Calculations with WC in SIESTA are used to locate the biaxial strain in the (11-20) plane at which the mean nearest-neighbour distance of MgSnN2 (P3m1) equals 2.0731 Å to within 0.0010 Å. Runs are available only at -1.6, -0.8, 0, +0.8 and +1.6 %.

The search starts at −1.6 %, where the value is 2.0532 Å.

The result so far is too low. Since stretching a crystal usually moves its atoms apart, the next run uses 0 %, which gives 2.0662 Å.

From the last two runs, a straight line places the target at roughly +0.85 %, so the nearest available setting, +0.8 %, is run next and gives 2.0725 Å.

This meets the target of 2.0731 Å within the allowed deviation. No further runs are needed.

For reference, the runs are listed below in the order performed.

| strain (%) | mean nearest-neighbour distance (Å) |
|---|---|
| −1.6 | 2.0532 |
| 0 | 2.0662 |
| 0.8 | 2.0725 |